The task: find the pressure that gives NbAlRu2 (Heusler) a change in volume per atom of −2.536 %, within 0.200 %. We use PET-OMAD-S in UPET. Only the settings 3, 6, 9 and 12 GPa are available for a run, and the search stays within them.

Starting at 9 GPa, we find −3.567 %.

We need a second point, because the value is too low and one run does not show the way. At 12 GPa we get −4.614 %.

A straight line through the last two runs reaches the target at about 6.0 GPa. The nearest available setting is 6 GPa, and it gives −2.455 %.

With this value inside the tolerance, no further run is needed.

All runs from the steps above appear in the table below, in the sequence in which they take place.

| pressure (GPa) | change in volume (%) |
|---|---|
| 9 | −3.567 |
| 12 | −4.614 |
| 6 | −2.455 |